The question is at which strain along [11-20] under uniaxial stress the transverse strain of Ag2O (CdI2 type) reaches −0.7 %, within 0.1 %. We answer it with PBE+D4 calculations in the unnamed plane-wave code. Keep in mind that the calculations are available at -2, -1, +1 and +2 % and at no other settings.

The first run, at −1 %, gives 0.4 %.

The current value is too high, and a crystal that is stretched in one direction usually shrinks across it. This points to +2 % as the next setting. The run gives −0.7 %.

That meets the target within the tolerance, which ends the search after two runs.